Target: a film height of 10.852 Å for GeSb2Te4 (single layer), within 0.020 Å. Parameter: biaxial strain in its plane. Method: PBEsol in VASP. Settings other than 0, +0.75, +1.5 and +3 % cannot be run.

The search starts at 0 %, with a result of 10.941 Å. Starting from an end setting gave a result that is too high. The search therefore proceeds in the one direction left open, to +1.5 %, where the result is 10.788 Å. A linear estimate from the last two points puts the target near +0.87 %. The run at +0.75 %, the closest available setting, gives 10.866 Å. The deviation from the target is within the tolerance, which ends the search.